Here we're looking for the thickness of a film with (11-20) faces that gives MgSiN2 (P3m1) an ionisation energy of 4.59 eV, within 0.02 eV. The calculations are done with PBEsol in the unnamed plane-wave code. Keep in mind that the choices are 6.2, 7.7, 9.3 and 10.8 Å. We can't do a run at any other setting.

We start at 7.7 Å and get 4.80 eV. We're over the target. To see which way things go, we try 6.2 Å, and that gives 4.98 eV. The last change went the wrong way. On the other side, at 9.3 Å, we get 4.71 eV. Good direction, so we keep going to 10.8 Å, which gives 4.60 eV. So we're within the tolerance, and that ends the search.